Among 9 crystals that contain bismuth, which one has an elastic constant C44 of 14.23 GPa to within 2.00 GPa? I find out by calculating candidates one by one with PBE, in VASP 6.6.1. From earlier calculations, the candidates have the formation energies shown here.

| candidate | structure | formation energy (eV/atom) |
|---|---|---|
| PtBi | NiAs type | -0.27 |
| TaCd2BiO6 | R-3 | -1.71 |
| K2Mg2BiSb | P4mm | -0.54 |
| PtBi2 | I4/mmm | -0.11 |
| Li3LaBiP | P3m1 | -0.85 |
| Sc2AlBiO6 | R3 | -2.72 |
| LaBi3 | Cu3Au type | -0.56 |
| TaSn2BiO6 | R-3 | -1.71 |
| YBiO4 | I4_1/amd | -1.86 |

I choose candidates with the help of earlier results for crystals that contain bismuth: in these, the formation energy and the elastic constant C44 mostly move in opposite directions, so a higher formation energy points to a lower elastic constant C44.

1. PtBi comes first and gives 30.11 GPa.
2. Since the result lies above the target, I choose a candidate with a higher formation energy. It is PtBi2 (-0.11 eV/atom), and the result is 15.06 GPa.

This is the crystal I was looking for.